At which biaxial strain in the (0001) plane does ScGaN2 (R-3m) reach a static permittivity of 50, within 1? We answer this with PBEsol calculations in the unnamed plane-wave code. The available settings are -1, -0.5, 0, +0.5 and +1 %, and runs are limited to these.

At 0 %, the first result is 45. Too low so far. To find the right direction, a second run at −0.5 % is made, giving 44. That step went the wrong way, so the next run is at +1 %, on the other side. It gives 50. That is close enough to the target of 50, and the search stops here.